We search 11 crystals that contain titanium for a band gap of 2.32 eV, within 0.09 eV, calculating one candidate at a time with PBE+U in GPAW 26.7.0. The calculations start from crystal structures that PBEsol has already relaxed. We already know the mean atomic mass of every candidate, as the table shows.

| candidate | structure | mean atomic mass (u) |
|---|---|---|
| TiWO5 | Pmc2_1 | 44.53 |
| TiVO4 | I4_1md | 27.13 |
| TiAlBi2O6 | R3 | 58.88 |
| La2TiRuO6 | P4/mmm | 52.28 |
| ZrHfTi2O8 | C222 | 41.12 |
| Ti2ZnNiO6 | R3 | 31.58 |
| TiBiO3 | P4mm | 60.97 |
| TiFe2BiO6 | R3 | 46.45 |
| TiO2 | P4_2/mnm | 26.62 |
| TiNbO4 | I-4m2 | 34.13 |
| Ti2TaVS8 | Cmm2 | 48.68 |

Among crystals that contain titanium, a higher mean atomic mass mostly goes with a smaller band gap, according to earlier results. This guides our next pick.

1. Our first choice, TiWO5, yields 2.17 eV.
2. Since the value lies below the target, we move to a lower mean atomic mass and take ZrHfTi2O8, at 41.12 u. It yields 2.32 eV.

The result lies within the tolerance of the target, which makes this the crystal we seek.